**Choosing the biaxial strain in its plane that gives YCl (single layer) its target density of states near the Fermi level**

Problem: at which biaxial strain in its plane does the density of states near the Fermi level of YCl (single layer) reach 1.49 states/eV per atom, to within 0.02 states/eV per atom? This is answered by calculations with PBE in PySCF. The crystal structures had previously been relaxed with PBEsol. Only -1.2, 0, +1.2 and +2.4 % may be used as settings for the runs.

At 0 % the result is 1.61 states/eV per atom. This is too high, and one run does not show which way to go, so a second run is made at +2.4 %. It gives 1.80 states/eV per atom. A straight line through the last two runs reaches the target at about -1.5 %. The nearest available setting is -1.2 %, which gives 1.49 states/eV per atom. That lies within the tolerance, and the search is complete after three runs.